The aim is to find the biaxial strain in the (100) plane that brings the strain normal to the plane of HfWO5 (Pm) to -0.79 %, within a tolerance of 0.20 %. The calculations are carried out with CHGNet 0.3.0 in the chgnet package. It should be recorded that runs were possible at -3, -1.5, +1.5 and +3 % and at no other settings.

A first calculation was made at -1.5 %. It gave 0.77 %. Given that a crystal that is stretched in a plane usually gets thinner across it, a value that is too high indicates on which side the next setting should lie. Accordingly, +1.5 % was chosen and gave -0.75 %. This result falls within the accepted tolerance around the target of -0.79 %. No further setting was tested.